The question here is at which biaxial strain in the (0001) plane the in-plane stress of C (P6_3/mmc) reaches 8.58 GPa, within 2.00 GPa. We'll answer it with GFN1-xTB calculations in tblite 0.8.0. The runs are limited to -1, -0.5, +0.5 and +1 %, with nothing in between.

At +1 %, the result is 14.24 GPa.

We know that more stretching needs more tensile stress. With the current value too high, the sensible next step is +0.5 %, and that gives 7.31 GPa. This is close enough to 8.58 GPa, within the tolerance, so the search is done after two runs.